The target is a volume per atom of 12.07 Å³ for SrTiO3 (cubic perovskite), with a tolerance of 0.01 Å³. The setting varied is strain along [001] under uniaxial stress. Each run is a rigid-ion Morse calculation in LAMMPS 22 Jul 2025. Calculations can be run at -1, 0, +1 and +2 % and at no other settings.

At +2 %, the first result is 12.16 Å³. The value so far is too high. It is known that stretching a crystal usually gives it more volume. The next setting is therefore 0 %. It gives 12.07 Å³. This is within the tolerance of the target. The search ends.